Formation energy among crystals of space group Amm2

Which of 10 crystals of space group Amm2 has a formation energy of −1.159 eV/atom, within 0.040 eV/atom? The formation energy is calculated with PBE in VASP 6.6.1, one candidate at a time. The table lists the mean atomic mass of each candidate, which is already known:

```
candidate    mean atomic mass (u)
TiSnPb2O6                    67.7
Zn3CuO4                      40.5
La4Mn5As8                    84.1
GaInAs2                      83.6
KMgZn3AsO3                   42.5
Y2GaSn2Sb                   101.1
MnRe11Si4                   138.5
ZrNbCu2                      77.8
Ta2Au2P3Cl3                  95.5
ScAlNi                       43.5
```

For crystals of space group Amm2, mean atomic mass and formation energy mostly rise together in earlier results. A higher mean atomic mass thus points to a higher formation energy. This rule is limited to crystals of space group Amm2.

1. The first candidate is ScAlNi. Its formation energy comes out at −0.595 eV/atom.
2. Above target. We move to a lower mean atomic mass and calculate Zn3CuO4, at 40.5 u. This gives −1.145 eV/atom.

Its result lies within the tolerance of the target value, −1.159 eV/atom. This crystal is the one sought.